The aim is a minimum direct gap of 1.557 eV for Al2Ga2InAs5 (Cm), within 0.020 eV, by changing the biaxial strain in the (001) plane. Each setting was calculated with HSE06@PBE, using GPAW. Before these calculations, the structures were relaxed with r2SCAN, which is a different method from the one used for the values here. One thing to be aware of is that the setting cannot be varied freely. Runs are possible at -2, -1, 0, +1 and +2 % and at no other values.

Starting at 0 %, the value is 1.497 eV. Since the result falls short and one run says nothing about the direction, the next step is simply a test at -2 %. That gives 1.597 eV.

The last two points, joined by a straight line, hit the target at about -1.2 %. The nearest setting to that is -1 %, which comes out at 1.554 eV. That is close enough to 1.557 eV, so no further runs were needed.